For WN (WC type), the question was at which biaxial strain in the (11-20) plane its minimum optical phonon frequency would equal 497.9 cm⁻¹, within 0.9 cm⁻¹. It was answered with PBEsol calculations run in VASP. The calculations could be set up only at the following settings: -1.5, -1, -0.5 and 0 %.

The first run, at 0 %, gave 480.6 cm⁻¹. Because the first run had already used an extreme setting and its value was too low, the search could only move in one direction. The next run used -0.5 %, which gave 489.4 cm⁻¹. The straight line through the two latest points met the target at about -0.98 %. At -1 %, the nearest available setting, the result was 494.4 cm⁻¹. From the last two runs, a linear estimate placed the target near -1.35 %. The closest setting that could be used was -1.5 %, where the value was 498.2 cm⁻¹. This met the target within the tolerance. In all, four runs were made.